## Locating a chosen surface energy among films with (001) faces that contain aluminium

We screen 12 films with (001) faces that contain aluminium for a surface energy of 0.870 J/m², with a tolerance of 0.040 J/m². Each calculation uses MEAM in LAMMPS 22 Jul 2025 and treats a single candidate.

The following table lists the mean nearest-neighbour distance of every candidate from earlier calculations.

| candidate | crystal structure | film | mean nearest-neighbour distance (Å) |
|---|---|---|---|
| AlPd8(001) | I4/mmm | 5.8 Å | 2.6670 |
| Al2Ni(001) | Immm | 8.0 Å | 2.5386 |
| AlN(001) | rock salt | 18.2 Å | 2.0443 |
| AlCo(001) | P2_13 | 4.5 Å | 2.2277 |
| Al4Co3(001) | C2/m | 13.5 Å | 2.3675 |
| Al6Co(001) | C2/m | 12.7 Å | 2.6038 |
| MgAl(001) | Fd-3m | 4.2 Å | 2.8626 |
| Al3Fe4(001) | I4/mmm | 9.8 Å | 2.4956 |
| Al(001) | fcc | 6.0 Å | 2.8600 |
| Al4Ni3(001) | C2/m | 6.2 Å | 2.4651 |
| Al2CoNi(001) | P2_1 | 4.6 Å | 2.2936 |
| MgAl4(001) | C2/m | 6.2 Å | 2.6968 |

Earlier results for films with (001) faces that contain aluminium show that a larger mean nearest-neighbour distance mostly goes with a lower surface energy. This trend guides the choice of candidates.

1. The search begins with AlCo(001). Its surface energy is 1.533 J/m².
2. Since the value is above the target, we try AlPd8(001), with a larger mean nearest-neighbour distance of 2.6670 Å. This gives 1.750 J/m².
3. AlPd8(001) does not follow the trend. Its result moves away from the target, so the mean nearest-neighbour distance is not the sole guide. The search goes on. Since the value is above the target, we try MgAl(001), with a larger mean nearest-neighbour distance of 2.8626 Å. This gives 0.725 J/m².
4. A straight line through the last two results puts the target at a mean nearest-neighbour distance of about 2.8349 Å. Among the remaining candidates, Al(001) comes nearest, at 2.8600 Å. It gives 0.848 J/m².

The search is complete after four runs, as this crystal meets the target within the tolerance.